# Matching a desired volume per atom within crystals of two elements

A volume per atom of 18.103 Å³, within 0.400 Å³, was sought among 10 crystals of two elements by calculating one candidate at a time with PBEsol in Quantum ESPRESSO 7.5. Each candidate's mean atomic mass, known beforehand, is shown below.

<table>
<tr><th>candidate</th><th>structure</th><th>mean atomic mass (u)</th></tr>
<tr><td>TeO3</td><td>R-3c</td><td>43.9</td></tr>
<tr><td>Mn3Fe5</td><td>Im-3m</td><td>55.5</td></tr>
<tr><td>MnO2</td><td>Pnma</td><td>29.0</td></tr>
<tr><td>Ti2Ni</td><td>antifluorite</td><td>51.5</td></tr>
<tr><td>FePt</td><td>R-3m</td><td>125.5</td></tr>
<tr><td>La2Sb</td><td>I4/mmm</td><td>133.2</td></tr>
<tr><td>Ag4Pt</td><td>Im-3m</td><td>125.3</td></tr>
<tr><td>CuO</td><td>P4_2/mmc</td><td>39.8</td></tr>
<tr><td>WMo</td><td>CsCl type</td><td>139.9</td></tr>
<tr><td>NiSe</td><td>R3m</td><td>68.8</td></tr>
</table>

The selection was guided by earlier results for crystals of two elements, in which a higher mean atomic mass is mostly accompanied by a larger volume per atom.

1. A value of 11.776 Å³ was obtained for the first candidate, TeO3.
2. As the value fell short of the target, NiSe, whose mean atomic mass is higher at 68.8 u, was calculated next and gave 15.296 Å³.
3. This result is too low, so a candidate with a higher mean atomic mass was taken next: Ag4Pt, with a mean atomic mass of 125.3 u. It gave 21.436 Å³.

A mean atomic mass between 68.8 u and 125.3 u was indicated for the wanted crystal by the results obtained so far and by the rule that guided the search. No remaining candidate has a mean atomic mass within that range, and the search was concluded with no crystal found after three runs. The closest value among the crystals examined was 15.296 Å³, for NiSe.